At which biaxial strain in the (010) plane does the volume per atom of Nb2W3C2N3 (Pm) reach 10.338 Å³, within 0.030 Å³? We answer this with calculations using LDA in VASP 6.6.1. Runs are available at 0, +1, +2 and +3 % and at no other settings.

The first run, at 0 %, gives 10.266 Å³.

It helps to recall that stretching a crystal usually gives it more volume. With the value too low, this points us toward +2 %, which gives 10.595 Å³.

The target lies between the results at 0 % and +2 %, so we try +1 %, which lies between them. It gives 10.428 Å³.

No setting reaches the target within the tolerance. The target of 10.338 Å³ lies between the results for the neighbouring settings 0 % and +1 %, but neither result is close enough. The closest is 0 %, with 10.266 Å³. A straight line between the two results reaches the target at about +0.4 %.